### Search for the pressure at which ZrTiIr4 (F-43m) reaches a target change in volume per atom

It is to be determined at which pressure the change in volume per atom of ZrTiIr4 (F-43m) reaches −1.79 %, within 0.20 %. This is answered by calculations with PET-OMAD-S in UPET 0.3.1. No setting other than 5, 10, 15 and 20 GPa can be used in a run.

The first run is made at 15 GPa and gives −4.93 %. The result is too low, and one run does not show which way the setting should be changed. A second run is therefore made at 10 GPa, giving −3.45 %. A straight line through the last two runs reaches the target at about 4.4 GPa. The nearest available setting, 5 GPa, is used next and gives −1.81 %. The target is thereby met within the tolerance, so no further runs are made.

The runs are summarized in the following table in chronological order.

```
pressure (GPa),change in volume (%)
15,-4.93
10,-3.45
5,-1.81
```